**Selection of a crystal by Debye temperature from crystals that contain titanium**

The task was to identify which of 14 crystals that contain titanium has a Debye temperature of 716.6 K within 20.0 K. The Debye temperature was computed successively for individual candidates with PET-OMat-S in UPET 0.3.1. The mean nearest-neighbour distance of each candidate, known from earlier calculations, is listed in the following table.

\begin{tabular}{lrr}
\hline
candidate & structure & mean nearest-neighbour distance (Å) \\
\hline
TiAlN2 & P3m1 & 1.9413 \\
Ti3Au & Cu3Au type & 2.8784 \\
Hf2TiVMo8 & P-4m2 & 2.7843 \\
TiNb2MoN4 & P3m1 & 2.1908 \\
HfTi5Ge4 & P4/m & 2.6210 \\
Ti2CuRu & P4mm & 2.5950 \\
TiSiS4 & I4\_1/amd & 2.1959 \\
TiCo6Si3Sn3 & P3m1 & 2.4657 \\
Ti2WSiC4 & P3m1 & 1.9720 \\
Hf2TiNbO8 & Pmmm & 2.0429 \\
TiTaAl8Co2 & Imm2 & 2.5870 \\
HfTiTaAl9 & Fmm2 & 2.7178 \\
TiTaC2 & P4/mmm & 2.2026 \\
TiIr2WO8 & Cmm2 & 1.9511 \\
\hline
\end{tabular}

Earlier results establish a tendency within crystals that contain titanium: those with a larger mean nearest-neighbour distance mostly have a lower Debye temperature. The candidates were chosen with this in mind.

1. We began with TiTaAl8Co2, for which the Debye temperature is 435.4 K.
2. As the result falls short of the target, we turned to a crystal with a smaller mean nearest-neighbour distance, namely Ti2WSiC4 (1.9720 Å), which yields 462.3 K.
3. The value lies below the target. The next candidate, TiAlN2, has a smaller mean nearest-neighbour distance of 1.9413 Å and gives 753.5 K.
4. Since the result is too high, TiIr2WO8, whose mean nearest-neighbour distance is larger at 1.9511 Å, was calculated next, giving 485.4 K.

With the target set at 716.6 K, the search did not yield a matching crystal. The rule applied throughout, together with the results obtained, constrains the mean nearest-neighbour distance of the wanted crystal to lie between 1.9413 Å and 1.9511 Å. None of the candidates not yet examined falls in this window, and the best approximation remains TiAlN2, with 753.5 K.